Finding a chosen minimum direct gap in one of the crystals that contain gallium

Which of 10 crystals that contain gallium has a minimum direct gap of 2.19 eV, within 0.10 eV? The minimum direct gap is calculated for one candidate at a time, with LAK in VASP. For each candidate, the mean nearest-neighbour distance is already known from earlier calculations. The values are:

| candidate | structure | mean nearest-neighbour distance (Å) |
|---|---|---|
| Ga2InB2N5 | I-4m2 | 1.806 |
| AlGaIn2N4 | Cm | 1.991 |
| Ga2InB2P5 | I-4m2 | 2.215 |
| Ga2InB2As5 | I-4m2 | 2.325 |
| GaP | wurtzite | 2.390 |
| Al2GaN3 | P3m1 | 1.903 |
| ScAl2Ga3N6 | P31m | 1.939 |
| Sc2GaN3 | C2/m | 2.194 |
| Al3GaSb3P | Cm | 2.553 |
| GaAl3N4 | Pm-3m | 2.049 |

For crystals that contain gallium, earlier results link mean nearest-neighbour distance and minimum direct gap. A larger mean nearest-neighbour distance mostly means a smaller minimum direct gap. The next candidate is chosen on that basis.

1. The search starts with AlGaIn2N4, which gives 1.42 eV.
2. The value is too low, so the search moves to a smaller mean nearest-neighbour distance. Ga2InB2N5 has 1.806 Å, and its result is 2.18 eV.

This crystal fits. The search is complete after two runs.